GaIn3Se2S2 (P3m1): vary biaxial strain in the (0001) plane until the volume per atom is 24.885 Å³ (tolerance 0.090 Å³). Calculated with PBE+D3(BJ) using VASP. Runs are available only at -4.5, -3, -1.5 and 0 %.

Initial setting 0 %, result 26.646 Å³. Because stretching a crystal usually gives it more volume, a value that is too high calls for a step toward −3 %. Run at −3 %: 25.508 Å³. From a linear fit to the last two runs, target near −4.6 %. Closest setting −4.5 % gives 24.920 Å³. This is within the tolerance around the target of 24.885 Å³, so the search ends here after three runs.